# Entropy at 298 K among crystals of the NiAs type

The target is an entropy at 298 K of 33.4 J/(K·mol of atoms), within 0.9 J/(K·mol of atoms), among 12 crystals of the NiAs type. Each candidate is calculated in turn with PBEsol, using VASP 6.6.1.

The table lists the mean nearest-neighbour distance for each candidate, known from earlier calculations.

| candidate | mean nearest-neighbour distance (Å) |
|---|---|
| NiSe | 2.46 |
| CoBi | 2.64 |
| PdSb | 2.74 |
| AlAg | 2.77 |
| PtSb | 2.75 |
| GaAs | 2.66 |
| BaO | 2.71 |
| TaN | 2.22 |
| NiSb | 2.57 |
| AlRu | 2.57 |
| NbC | 2.22 |
| CoSb | 2.55 |

The choice is guided by earlier results for crystals of the NiAs type: those with a larger mean nearest-neighbour distance mostly have a higher entropy at 298 K.

TaN comes first. Its entropy at 298 K is 18.7 J/(K·mol of atoms).

With the result too low, CoSb is chosen for its larger mean nearest-neighbour distance of 2.55 Å. It returns 33.0 J/(K·mol of atoms).

The search ends here, since this crystal meets the target of 33.4 J/(K·mol of atoms).